### Crystals that contain silicon screened for a target density

One candidate at a time, PET-OMat-S calculations in UPET are used to find which of 13 crystals that contain silicon reaches a density of 11.3 g/cm³, to within 0.2 g/cm³. Candidates and their mean atomic masses, known in advance:

\begin{tabular}{lrr}
\hline
candidate & structure & mean atomic mass (u) \\
\hline
Si5Ge7 & P3m1 & 54.07 \\
Si3P4 & P6\_3 & 29.74 \\
Si3GeSnPbN8 & Pm & 42.49 \\
Na2SiO3 & Cmc2\_1 & 20.34 \\
Zn4SiSnO8 & I-4 & 38.31 \\
Si3Ge5SnPb & Cm & 77.33 \\
NiPd3Pt2Si3 & Amm2 & 94.71 \\
Ti2SiGe & Pmmm & 49.11 \\
Ti2SiGe & C2/m & 49.11 \\
SiC & I-4m2 & 20.05 \\
Ni2Pd2SiGe3 & Pm & 72.03 \\
PdSi & Pnma & 67.25 \\
Si4Ge6SnPb & Pm & 72.84 \\
\hline
\end{tabular}

The selection was guided by earlier results for crystals that contain silicon, according to which those with a higher mean atomic mass mostly have a higher density. Ti2SiGe (Pmmm) is calculated first: 5.3 g/cm³. The value falls short of the target. A higher mean atomic mass is chosen, that of Si3Ge5SnPb (77.33 u), giving 5.1 g/cm³. Contrary to expectation, Si3Ge5SnPb lies further from the target. So the mean atomic mass alone does not decide the outcome, and the search goes on. Since the result is too low, NiPd3Pt2Si3 follows, its mean atomic mass being higher at 94.71 u. It gives 11.2 g/cm³. This crystal is the one sought, and the search ends here.